The task is to find the biaxial strain in its plane giving GaSe (single layer) an ionisation energy of 5.814 eV, to within 0.006 eV. Runs are done with PBEsol in VASP. At present, runs can be done only at -0.8, 0, +0.8 and +1.6 %.

Starting at 0 % gives 5.851 eV. Too high. One point gives no direction, so the second run is at +0.8 %, giving 5.812 eV. This is close enough to the target, and the search ends after two runs. Exactly 5.814 eV would follow at about +0.759 %, interpolating between the runs.